The question is which of 14 crystals that contain arsenic has a minimum direct gap of 1.180 eV, within 0.090 eV. We calculate the minimum direct gap with r2SCAN in GPAW, one candidate at a time. Before these calculations, the structures had already been relaxed with PBEsol. The mean atomic mass is already known for each candidate and is listed in the table below.

| candidate | mean atomic mass (u) |
|---|---|
| InAgAsCl (I2_12_12_1) | 83 |
| Ga2In4As5P (C2) | 84 |
| Mg4AsI5 (P-62m) | 81 |
| Al3As2P (P3m1) | 44 |
| Ga4As3P (Pc) | 67 |
| AlGa2SbAs2 (P3m1) | 73 |
| Ga2AsP (P3m1) | 61 |
| Rb2Li2AsBr (R3m) | 57 |
| BAsO4 (I-4) | 25 |
| GaAlAs2 (R3m) | 62 |
| AlGaSbAs (Pmm2) | 73 |
| ScAlAsP (Pmm2) | 44 |
| Ga2InAs3 (I-4m2) | 80 |
| CuAsSe2 (R3m) | 74 |

For crystals that contain arsenic, previous results suggest that the mean atomic mass and the minimum direct gap tend to move in opposite directions: a higher mean atomic mass mostly means a smaller minimum direct gap. The search makes use of this. The first candidate is Mg4AsI5, and its minimum direct gap comes out as 1.956 eV. The result is above the target, which points to a crystal with a higher mean atomic mass. Next is Ga2In4As5P (84 u), giving 0.381 eV. That is too low, so the next candidate should have a lower mean atomic mass. We chose InAgAsCl, whose mean atomic mass is 83 u, and it gives 0.801 eV. The search has ended without a match. Taken together, the results so far and the rule that guided the search place the wanted crystal at mean atomic mass between 81 u and 83 u, but none of the untried candidates falls in that range. The nearest result came from InAgAsCl, at 0.801 eV.